Among 12 crystals that contain magnesium, the workflow searches for one with an effective electron mass of 0.391 mₑ within 0.020 mₑ. The effective electron mass is obtained from HSE06 calculations in the unnamed plane-wave code, one candidate at a time.

The following table gives the band gap of the candidates, as obtained in earlier calculations.

| candidate | structure | band gap (eV) |
|---|---|---|
| MgHfF6 | R-3 | 9.707 |
| MgBi2O6 | C2/m | 1.550 |
| MgSiSbAs | P-4 | 1.524 |
| MgSb2O6 | C2/m | 3.280 |
| MgBePb2As4 | I-4 | 0.378 |
| MgWN2 | P6_3/mmc | 1.556 |
| Mg2VO3 | C2/m | 2.774 |
| MgP2O6 | C2/m | 7.168 |
| MgGaInTe4 | I-4 | 2.143 |
| MgAs2O6 | C2/m | 4.619 |
| MgMnW2O8 | P2 | 3.245 |
| Mg2C | antifluorite | 1.399 |

Earlier results for crystals that contain magnesium show that those with a larger band gap mostly have a larger effective electron mass. The next candidate is chosen with this in mind.

The first calculation is for MgBi2O6. Its effective electron mass comes out as 0.265 mₑ.

Since the value is too low, a candidate with a larger band gap is chosen next. This is Mg2VO3, whose band gap is 2.774 eV, and its result is 0.378 mₑ.

This crystal is the one that was looked for, so the search ends here.